Searching crystals of three elements for a wanted transverse speed of sound

The aim here is to find, among 15 crystals of three elements, one with a transverse speed of sound of 1.567 km/s to within 0.100 km/s. Each candidate is calculated in turn using MACE-MPA-0 in MACE. Below we list the mean atomic mass, which is already available for all candidates.

<table>
<tr><th>candidate</th><th>mean atomic mass (u)</th></tr>
<tr><td>Ca2GeO4 (Pbam)</td><td>30.97</td></tr>
<tr><td>NiPdSi2 (P2_1/m)</td><td>55.32</td></tr>
<tr><td>IrMoO5 (Amm2)</td><td>52.60</td></tr>
<tr><td>La2Br3Cl3 (P-3)</td><td>77.99</td></tr>
<tr><td>TlBO3 (R-3c)</td><td>52.64</td></tr>
<tr><td>Ta2NbAl9 (C2/m)</td><td>58.14</td></tr>
<tr><td>In8AsP7 (R3)</td><td>75.64</td></tr>
<tr><td>Pb2SeS (P3m1)</td><td>131.36</td></tr>
<tr><td>Na2PtH6 (Fm-3m)</td><td>27.46</td></tr>
<tr><td>HfTiN2 (P3m1)</td><td>63.59</td></tr>
<tr><td>ZrTaSi4 (P2)</td><td>64.09</td></tr>
<tr><td>HfSn3Se8 (Cmmm)</td><td>97.20</td></tr>
<tr><td>Co2NiIr (P3m1)</td><td>92.19</td></tr>
<tr><td>HfTiN (Pmn2_1)</td><td>80.12</td></tr>
<tr><td>FeCo2Pt (Pmm2)</td><td>92.20</td></tr>
</table>

Earlier results for crystals of three elements show that those with a higher mean atomic mass mostly have a lower transverse speed of sound, which helps guide the choice here. Our first calculation, for NiPdSi2, yields 3.112 km/s. Since the result is above the target, the next candidate should have a higher mean atomic mass. We pick HfSn3Se8 (97.20 u), which gives 1.216 km/s. A straight line through the last two results puts the target at a mean atomic mass of about 89.45 u. Of the remaining candidates, Co2NiIr (92.19 u) comes closest, and it gives 2.919 km/s. With the result above the target, we try FeCo2Pt, whose mean atomic mass of 92.20 u is higher. Its result is 2.368 km/s. The search ended without a match. Going by the results so far and the rule that guided the search, the wanted crystal should have a mean atomic mass between 92.20 u and 97.20 u, but none of the untried candidates falls in that range. The closest result was that of HfSn3Se8, at 1.216 km/s.